This section determines, by HSE06@PBE calculations in GPAW, the biaxial strain in the (010) plane that brings the minimum direct gap of Li2PNO2 (Cmc2_1) to 7.365 eV within 0.020 eV. The atomic positions and cell shapes come from an earlier relaxation with PBEsol. Runs can be performed at 0, +1, +2 and +3 %, and at no other setting.

Run 1: at 0 %, result 7.463 eV. With +1 %, the next run gives 7.351 eV. This setting was chosen because the first run, made at the outermost available setting, gave a value above the target, which leaves settings on one side only. With this result the target of 7.365 eV is reached within the tolerance, and the search stops. An interpolation between the runs puts the setting that gives exactly 7.365 eV near +0.87 %.